# A search over the strain along [1-100] under uniaxial stress for a chosen band gap of BN (P6_3/mmc)

This search aims to find the strain along [1-100] under uniaxial stress at which BN (P6_3/mmc) attains a band gap of 3.975 eV, to within 0.008 eV, using r2SCAN+rVV10 calculations in VASP. Because the runs could be performed only at -1.5, 0, +1.5 and +3 %, the search for the wanted value is restricted to these settings.

At +1.5 %, the initial run gives 4.040 eV. This is too high, and a single run does not show which way to go, so a second run is made at 0 %. It gives 4.108 eV. The straight line through the two latest points crosses the target at about +2.9 %, and the nearest available setting, +3 %, yields 3.973 eV. This lies within the tolerance, so the search ends here.

The table below lists every run described above, in the order in which it was made.

```
strain (%)  band gap (eV)
1.5                 4.040
0                   4.108
3                   3.973
```